This search looks for the share of Se replaced by S at which the electron affinity of MoSe2 (single layer) equals 4.3 eV within 0.1 eV. Each run is a PBE calculation in GPAW. Only the following settings can be used for a run: 0, 33.3, 66.7 and 100 %.

Starting at 0 %, I get 3.9 eV. Because the first run, at the end of the range, gave a value that was too low, I could only move in one direction. I chose 33.3 % and obtained 4.0 eV. The change helped but not enough. Going on to 66.7 %, I get 4.1 eV. The last step went the right way but not far enough, so I run further on at 100 %. It gives 4.3 eV. That is within the tolerance, so the search stops here.